# How to find the strain along [110] under uniaxial stress that gives BaBiBrO2 (I4mm) a wanted band gap

We want to find the strain along [110] under uniaxial stress at which BaBiBrO2 (I4mm) has a band gap of 2.870 eV, allowing 0.004 eV either way. Each run is a calculation with HSE06@PBE in GPAW. Before these calculations, the crystal structures had been relaxed with a different method, PBEsol. Runs are available at -1, 0, +1 and +2 % and at no other settings.

The first run, at 0 %, gives 2.902 eV.
The value is above the target, but a single run does not show the direction. A second run at −1 % gives 2.931 eV.
From a linear estimate through the last two runs we get about +1.1 %, so we run at the nearest available setting, +1 %. It gives 2.871 eV.
We are now close enough to the target of 2.870 eV, and the search is complete after three runs.